Finding a crystal with a given band gap among films with (100) faces

Among 14 films with (100) faces, one with a band gap of 3.25 eV, within 0.10 eV, was to be found. Candidates were calculated one at a time with r2SCAN in VASP.

For each candidate the mean nearest-neighbour distance was known beforehand from earlier calculations, as shown in the following table.

| candidate | crystal structure | film | mean nearest-neighbour distance (Å) |
|---|---|---|---|
| HfSnO4(100) | C2/m | 15.8 Å | 2.0459 |
| CoNiSi2(100) | P2_1 | 8.8 Å | 2.2499 |
| CdPb2S3(100) | Immm | 4.0 Å | 2.5690 |
| Ga2SeS(100) | Pmn2_1 | 9.3 Å | 2.3134 |
| Nb3Al8(100) | C2/m | 9.2 Å | 2.6830 |
| NiRuSiGe(100) | P2_1 | 4.6 Å | 2.3318 |
| AlNi(100) | C2/m | 16.0 Å | 2.4276 |
| BaCdSbF(100) | P4/nmm | 6.8 Å | 2.6957 |
| Sr2HfSnO6(100) | I4/m | 11.4 Å | 2.1177 |
| Lu2InPd2(100) | P4/mbm | 3.8 Å | 2.7284 |
| AlAg3(100) | Pmmn | 6.9 Å | 2.8249 |
| AlGa2P3(100) | C2 | 11.6 Å | 2.3390 |
| Al3As2P(100) | I-4m2 | 4.0 Å | 2.3397 |
| ZrBN2Cl(100) | I-4m2 | 5.9 Å | 1.7433 |

Earlier results for films with (100) faces show that those with a larger mean nearest-neighbour distance mostly have a smaller band gap, and this was used to guide the choice of candidates.

For Al3As2P(100), the first candidate, the band gap came out as 2.39 eV. To bring the result up, Sr2HfSnO6(100) was taken next, as its mean nearest-neighbour distance of 2.1177 Å is smaller. It gave 3.24 eV. This agrees with the target of 3.25 eV within the tolerance, and the search was concluded with this crystal. In total, two runs were made.